A wanted minimum direct gap for SiGe (zinc blende), reached by changing the thickness of a hydrogen-capped film with (110) faces

This search looks for the thickness of a hydrogen-capped film with (110) faces that gives SiGe (zinc blende) a minimum direct gap of 2.2 eV, within 0.1 eV. All runs use RPBE in GPAW. Calculations can be done for 4, 6, 7.9 and 9.9 Å and for no other settings.

At 6 Å, the first calculation gives 1.6 eV. This is too low. One run does not show which way to go, so a second run is made at 7.9 Å. It gives 1.4 eV. That step went the wrong way. Turning back to 4 Å gives 2.2 eV. The target was 2.2 eV. This result is within the tolerance. No further runs are needed.